For Ru6SiGe2 (P-6), the biaxial strain in the (0001) plane is sought at which the volume per atom equals 13.776 Å³, with a tolerance of 0.010 Å³. The values are obtained from calculations with LDA in SIESTA 5.4.2. Only the settings -1, -0.5, 0, +0.5 and +1 % are accessible to calculation.

The starting point is -0.5 %, which gives 13.633 Å³.

The result so far is too low. The relation that stretching a crystal usually gives it more volume determines the side on which the search continues, and the calculation at 0 % yields 13.709 Å³.

A straight line through the last two runs reaches the target at about +0.44 %. The nearest available setting is +0.5 %, which gives 13.780 Å³.

The value falls within the accepted tolerance, which brings the search to an end after three runs.